The question was at which strain along [110] under uniaxial stress the uniaxial stress of Cr3Fe3Ni2C2 (P-4m2) would come to -3.43 GPa, with a tolerance of 0.30 GPa. Calculations with PET-OMat-S in UPET were used to answer it. Only the settings -1.6, -0.8, +0.8 and +1.6 % were accessible to the calculations.

The first run, at +0.8 %, gave 1.62 GPa.

The next setting followed from physics: more stretching needs more tensile stress. As the value was too high, we ran -1.6 %, which gave -3.46 GPa. That result was close enough to -3.43 GPa, so the search stopped after two runs.